The aim is to find the strain along [010] under uniaxial stress at which the transverse strain of Au2P3 (C2/m) equals −0.33 % to within 0.07 %. Calculations were performed with PET-MAD-S 1.6 in UPET. The computed settings are restricted to -1.6, -0.8, +0.8 and +1.6 %.

Starting at −0.8 %, the calculation gives 0.38 %. The value obtained so far is too high, and a crystal that is stretched in one direction usually shrinks across it. The search therefore moved to +1.6 %, where the result is −0.59 %. Drawing a straight line through the last two points places the target at about +0.96 %. The run at +0.8 %, the nearest available setting, gives −0.31 %. The run at +0.8 % gives −0.31 %, which meets the target of −0.33 %. The search required three runs.

The runs are collected below in the order in which they were made.

| strain (%) | transverse strain (%) |
|---|---|
| −0.8 | 0.38 |
| 1.6 | −0.59 |
| 0.8 | −0.31 |